### Search over strain along [010] under uniaxial stress for the maximum zone-centre phonon frequency without LO shift of Ga2BP3 (Cmc2_1)

Calculations with PBEsol in the unnamed plane-wave code were used to find the strain along [010] under uniaxial stress at which the maximum zone-centre phonon frequency without LO shift of Ga2BP3 (Cmc2_1) came to 695.99 cm⁻¹, to within 1.00 cm⁻¹. Runs were available for -1.5, -0.75, 0, +0.75 and +1.5 %, and only for these.

The search began at 0 %, which gave 702.23 cm⁻¹. Since the result was too high and a single run gave no direction, a second run followed at +0.75 %. The result was 696.53 cm⁻¹. This was within the tolerance, and the search ended after two runs.